# The bulk modulus of crystals of three elements: looking for a match

The task is to find, among 14 crystals of three elements, one whose bulk modulus equals 203.0 GPa to within 7.0 GPa. Candidates are calculated one after another with PET-OMat-S, using UPET. Earlier calculations provide the mean nearest-neighbour distance of each candidate, as listed below.

| candidate | mean nearest-neighbour distance (Å) |
|---|---|
| KMgAs (P6_3mc) | 2.89 |
| Nb3AsP2 (Imm2) | 2.57 |
| ZrCuPb (P6_3/mmc) | 2.81 |
| Al2GaN3 (I4/mmm) | 2.04 |
| AlIn2As3 (P3m1) | 2.57 |
| Si4GeC5 (I-4m2) | 1.91 |
| Zn2CoAu (P4/mmm) | 2.58 |
| Hf3Si3N8 (R-3m) | 1.90 |
| NbSi3N4 (Pm-3m) | 2.17 |
| Zn5CoO6 (P3m1) | 2.00 |
| MgZr11Si8 (P4/m) | 2.64 |
| Pb2TeS (P4/mmm) | 3.16 |
| Ni3Cu3Sb2 (Pmm2) | 2.61 |
| TiMo3C4 (P3m1) | 2.04 |

In crystals of three elements, as earlier calculations show, a larger mean nearest-neighbour distance mostly coincides with a lower bulk modulus. The search takes this tendency as its guide.

Calculated first, AlIn2As3 has a bulk modulus of 53.3 GPa. The result falls short of the target, and the search turns to a smaller mean nearest-neighbour distance. The choice is Hf3Si3N8, at 1.90 Å, which yields 230.5 GPa. The target should lie near a mean nearest-neighbour distance of 2.00 Å, by a straight line through the last two results. Zn5CoO6 has 2.00 Å, the nearest value left. The calculation gives 128.8 GPa. A linear estimate from the last two results gives a mean nearest-neighbour distance of about 1.93 Å. Si4GeC5 is nearest among those left. Its mean nearest-neighbour distance is 1.91 Å, and it gives 198.2 GPa. With this value close to 203.0 GPa, the search has found its crystal after four runs.